# Lattice parameter c of TiSnTe4 (P-3m1) as a function of pressure

Sought: the pressure that gives TiSnTe4 (P-3m1) a lattice parameter c of 12.3073 Å, within 0.0200 Å. All runs were made with LDA in SIESTA 5.4.2. No settings other than 0, 1.5, 3, 4.5 and 6 GPa were considered in the calculations.

The first run, at 0 GPa, gives 12.6768 Å. The next run used 3 GPa, which gave 12.4104 Å. This setting was chosen on the side indicated by physics, since pressure usually shortens the lattice parameters and the preceding value was too high.

The last two runs, joined by a straight line, place the target at about 4.2 GPa. At 4.5 GPa, the nearest setting available, 12.3399 Å is obtained. Continuing in the same direction, a run at 6 GPa is made, as the last step fell short. It yields 12.2934 Å. The deviation from the target is within the tolerance. The search was therefore closed.